The question is which biaxial strain in the (0001) plane gives GaN (wurtzite) a density of 5.901 g/cm³, with a tolerance of 0.010 g/cm³. PET-OMat-S+D3(BJ) calculations in UPET 0.3.1 settle it. The choice is limited to -1.5, -0.75, 0, +0.75 and +1.5 %, since calculations are possible at these settings and at no others.

The search begins at 0 %, with a result of 6.037 g/cm³. It is known that stretching a crystal usually lowers its density. Because the current value is too high, the next run used +0.75 % and obtained 5.965 g/cm³. By a straight line through the last two runs, the target lies at about +1.42 %. Taking the nearest setting, +1.5 %, the result is 5.895 g/cm³. Since the result is within the tolerance, the search ends.